## A target effective electron mass among crystals that contain yttrium

Among 10 crystals that contain yttrium, we search for one with an effective electron mass of 0.868 mₑ within 0.009 mₑ, calculating each candidate separately with MS2 in VASP. The crystal structures had been relaxed with PBEsol before these calculations. Earlier calculations provide the band gap of each candidate, as listed below.

| candidate | structure | band gap (eV) |
|---|---|---|
| Y2Sc2GaN5 | R3m | 0.6 |
| YAlN2 | I4_1/amd | 1.3 |
| Li2YTe2F | Cmmm | 0.7 |
| Y2Sc2InN5 | P1 | 1.0 |
| YInN2 | I4_1/amd | 1.4 |
| YTlBr4 | Cmmm | 3.1 |
| YGaN2 | I4_1/amd | 1.9 |
| K2YTe2F | Cmmm | 1.2 |
| Y5GaN6 | P-6m2 | 1.2 |
| LaY2N3 | P-3m1 | 0.3 |

Earlier results for crystals that contain yttrium show that those with a larger band gap mostly have a larger effective electron mass. This was used to guide the choice of the next candidate.

The first calculation, for YGaN2, gives 0.414 mₑ.

The value lies below the target. The next candidate, YTlBr4, has a larger band gap of 3.1 eV and gives 0.863 mₑ.

The search stopped here, since this crystal gives the required value within the tolerance.